# Screening crystals of space group P-3m1 for a crystal with a given maximum zone-centre phonon frequency without LO shift

Suppose we need a crystal with a maximum zone-centre phonon frequency without LO shift of 336.6 cm⁻¹, within 20.0 cm⁻¹, from a set of 11 crystals of space group P-3m1. Calculations with MACE-MPA-0 in MACE 0.3.16 are done for one candidate after another.

For each candidate the mean nearest-neighbour distance is already known from earlier calculations. These values are collected below.

```
candidate     mean nearest-neighbour distance (Å)
ZrTa2SiC2                                   2.303
HfTa2CN2                                    2.203
Li2ScInO4                                   1.896
Ag2Au3Pt4Sn3                                2.792
ScBi3O6                                     2.283
Ba3CaRu2Se9                                 2.730
Ta2NbSiC2                                   2.285
AlGa3Cu4O8                                  1.904
LuInCu2O4                                   1.946
Al3Pt2                                      2.520
Ti3Ta3Al2C4                                 2.258
```

Earlier results help here. Among crystals of space group P-3m1, those whose mean nearest-neighbour distance is larger mostly have a maximum zone-centre phonon frequency without LO shift that is lower, and this guides the choice. The search opens with ScBi3O6, whose maximum zone-centre phonon frequency without LO shift is 561.3 cm⁻¹. Since the result is too high, we move to Al3Pt2, whose mean nearest-neighbour distance of 2.520 Å is larger. Its result is 335.4 cm⁻¹. This crystal is the one we were looking for, found after two runs.